# Picking one of the crystals with the cubic perovskite structure by its Young's modulus

This search covers 10 crystals with the cubic perovskite structure. The target is a Young's modulus of 42.37 GPa, within 7.00 GPa. We run SevenNet-0 in SevenNet 0.13.0 for one candidate at a time. The table below shows the mean nearest-neighbour distance for each candidate. These values come from earlier calculations.

| candidate | mean nearest-neighbour distance (Å) |
|---|---|
| CaNbO3 | 2.192 |
| SrZrO3 | 2.273 |
| CsTlF3 | 2.597 |
| TiGeO3 | 2.100 |
| KMgF3 | 2.195 |
| LaCuO3 | 2.097 |
| MgTaO3 | 2.168 |
| YAlO3 | 2.012 |
| KPdF3 | 2.335 |
| LaScO3 | 2.207 |

Among crystals with the cubic perovskite structure, the Young's modulus is mostly lower where the mean nearest-neighbour distance is larger. This is known from earlier results. We choose candidates with it in mind.

The first candidate is SrZrO3. The calculation gives 218.73 GPa. Too high. We move to a larger mean nearest-neighbour distance and choose CsTlF3, whose mean nearest-neighbour distance is 2.597 Å. The result is 41.61 GPa. This value is close enough to 42.37 GPa. We have found our crystal.